Hunting for a particular effective electron mass among crystals that contain fluorine

Here the search runs over 11 crystals that contain fluorine: the aim is an effective electron mass of 0.550 mₑ, within 0.020 mₑ, and each candidate is calculated on its own with LDA in Elk 10.4.9. The crystal structures had already been relaxed with PBEsol before these calculations were made. For each candidate, the minimum direct gap has already been calculated. Those values are as follows.

\begin{tabular}{lrr}
\hline
candidate & structure & minimum direct gap (eV) \\
\hline
RbBr2F & P4/mmm & 1.452 \\
YF3 & ReO3 type & 7.501 \\
CsCaF3 & cubic perovskite & 6.930 \\
CsPbF3 & cubic perovskite & 2.553 \\
CsCdF3 & cubic perovskite & 4.218 \\
HfNF & half-Heusler & 4.083 \\
CsSrF3 & cubic perovskite & 6.108 \\
LiF & rock salt & 8.954 \\
InF3 & ReO3 type & 4.113 \\
CaF2 & fluorite & 7.318 \\
AlF3 & ReO3 type & 8.259 \\
\hline
\end{tabular}

The choice is guided by what earlier results show for crystals that contain fluorine: those with a larger minimum direct gap mostly also have a larger effective electron mass. First up is CsSrF3: its effective electron mass comes out at 0.449 mₑ. The result falls short, pointing to a crystal with a larger minimum direct gap. We take CaF2, at 7.318 eV, and obtain 0.545 mₑ. This crystal is the one the search set out to find.